Among 9 crystals that contain lithium, we look for a band gap of 4.439 eV, with a tolerance of 0.200 eV. The band gap is calculated with MS2 in GPAW, one crystal after another. Earlier calculations give the formation energy for every candidate, as listed here.

| candidate | structure | formation energy (eV/atom) |
|---|---|---|
| LiAl2 | fluorite | 0.206 |
| Na3LiBr4 | P-43m | -1.655 |
| LiGa2 | P6/mmm | -0.235 |
| BaLiAs | P-6m2 | -1.020 |
| Na3LiCl4 | P-43m | -1.878 |
| LiBiO2 | I4_1/amd | -1.347 |
| Na3LiI4 | P-43m | -1.387 |
| LiGaC | P6_3/mmc | 0.347 |
| LiAlSn | half-Heusler | -0.218 |

Earlier results for crystals that contain lithium show that those with a higher formation energy mostly have a smaller band gap. This guides the choice of candidates.

We start with LiAlSn, which gives 0.292 eV.

This is too low, so we go to a crystal with a lower formation energy: Na3LiBr4, whose formation energy is -1.655 eV/atom. It gives 4.967 eV.

Linear estimation from the last two results points to a formation energy of about -1.493 eV/atom. Next is Na3LiI4, closest at -1.387 eV/atom, giving 4.558 eV.

The search ends here, since this crystal is the one sought.